## Selection of a crystal with a given electron affinity from films that contain zinc

Using GPAW 26.7.0 and PBE, the electron affinity is calculated for candidates from a set of 15 films that contain zinc, one at a time, until a value within 0.070 eV of 3.440 eV is found. Structures used in these calculations had been relaxed with PBEsol. Earlier calculations give the following values of band gap for the candidates.

| candidate | crystal structure | film | band gap (eV) |
|---|---|---|---|
| ZnSiO3(001) | C2/m | 11.0 Å | 2.93 |
| ZnS(11-20) | wurtzite | 5.7 Å | 2.89 |
| ZnCdSnO4(010) | – | 10 Å, Zn at the surface | 1.05 |
| Zn2Cd2S3O(11-20) | – | 8 Å, O at the surface | 1.83 |
| Mg2Zn2Te3S(010) | Cm | 10.6 Å | 2.11 |
| TiZnO3(0001) | R-3 | 9.2 Å | 3.21 |
| MgZnS2(11-20) | R3m | 5.8 Å | 2.84 |
| ZnCdSe2(11-20) | R3m | 6.2 Å | 1.69 |
| Zn2CdHgS4(11-20) | P3m1 | 9.8 Å | 1.62 |
| MgZn2Te3(11-20) | P3m1 | 6.5 Å | 1.80 |
| Zn2Cd2SeS3(11-20) | – | 8 Å, Se at the surface | 2.16 |
| Zn5Cd3Hg2O10(11-20) | – | 8 Å, Hg at the surface | 1.09 |
| Zn2CdSe3(10-10) | P6_3mc | 3.5 Å | 2.16 |
| Zn4HgTe2Se3(11-20) | R3m | 8.3 Å | 1.45 |
| MgZnSe2(11-20) | P3m1 | 6.1 Å | 2.54 |

Selection rule, valid for films that contain zinc: a larger band gap mostly indicates a smaller electron affinity, according to earlier results.

1. Starting with Zn4HgTe2Se3(11-20), the calculation yields an electron affinity of 3.844 eV.
2. The value is too high. Zn2Cd2S3O(11-20), with its larger band gap of 1.83 eV, is calculated next and yields 4.035 eV.
3. The value for Zn2Cd2S3O(11-20) deviates from the trend expected from its band gap. Factors other than band gap evidently contribute. The search goes on. Since the value exceeds the target, the search moves to a larger band gap. MgZnSe2(11-20), at 2.54 eV, gives 3.399 eV.

The result agrees with the target of 3.440 eV within the tolerance. This crystal is therefore the one sought, found after three runs.